Selecting from crystals of space group P1 by longitudinal speed of sound

The question is which of 12 crystals of space group P1 reaches a longitudinal speed of sound of 8.9 km/s, within 0.2 km/s. We answer it by calculating one candidate after the other with PET-OMat-S+D3(BJ) in UPET 0.3.1.

The table below lists the mean atomic mass of each candidate, which is already known.

```
candidate       mean atomic mass (u)
InCuTeS                        84.51
YAlIn2N4                       50.19
Al12BiSb2As3P6                 49.45
ScAl2Ga2N5                     30.84
MgZnIn2Si2N6                   38.29
Ga4InAs2P3                     63.65
Mg3ZnTeSe3                     62.85
Zr3Si6Ge3N16                   31.58
In4Cu4TeSe3S4                  75.39
Rb2Au2ICl5                     86.90
TaV3O10                        35.27
Mg5ZnHg2Se4S4                  64.51
```

For crystals of space group P1, earlier results suggest that mean atomic mass and longitudinal speed of sound mostly move in opposite directions. A candidate with a higher mean atomic mass is therefore likely to have a lower longitudinal speed of sound, and we choose accordingly. Our first candidate, MgZnIn2Si2N6, has a longitudinal speed of sound of 7.2 km/s. We fall short of the target, so the next candidate is ScAl2Ga2N5, with a lower mean atomic mass of 30.84 u. Its result is 8.8 km/s. The search is finished, since this crystal comes close enough to 8.9 km/s. It took two runs.